The question was what biaxial strain in the (010) plane brings the strain normal to the plane of TaNb5C2N4 (C2/m) to 0.60 %, give or take 0.10 %. I searched for the answer with r2SCAN in VASP. The settings available to me are -1.6, -0.8, +0.8 and +1.6 %, and nothing in between.

The first calculation was at +0.8 %. It came out at -0.59 %. The last result was too low, and since a crystal that is stretched in a plane usually gets thinner across it, -0.8 % was the sensible next setting. That run gave 0.59 %. Close enough to the target, so I stopped here.